Selecting from crystals of space group C2/m by their densities

The aim of this search is to find which of 13 crystals of space group C2/m has a density of 4.270 g/cm³, within 0.200 g/cm³. The density is calculated with PBE in CP2K for one candidate at a time.

The known values of the mean atomic mass for the candidates are collected in the following table.

| candidate | mean atomic mass (u) |
|---|---|
| TaNb5N6 | 60.8 |
| SiGeSn2 | 84.5 |
| MgZnGeO4 | 32.3 |
| YSc2Al3N6 | 28.7 |
| W3Mo2Si10 | 68.3 |
| K2LaScTe4 | 96.6 |
| Si2Ge | 42.9 |
| HfGa6W | 97.6 |
| CaHfPd4P4 | 76.8 |
| Nb2W3 | 147.5 |
| Hg4SeS3 | 122.2 |
| Y6TaNbO14 | 46.9 |
| AlAg | 67.4 |

For crystals of space group C2/m, it is known from earlier results that the mean atomic mass and the density mostly rise together: those with a higher mean atomic mass tend to have a higher density. This served as a guide in choosing.

As a starting point, HfGa6W is calculated, giving a density of 9.892 g/cm³. As this is above the target, the next candidate is YSc2Al3N6, whose mean atomic mass of 28.7 u is lower. Its calculation yields 4.332 g/cm³. Since this lies within the tolerance, the crystal in question is the one sought, and the search stops after two runs.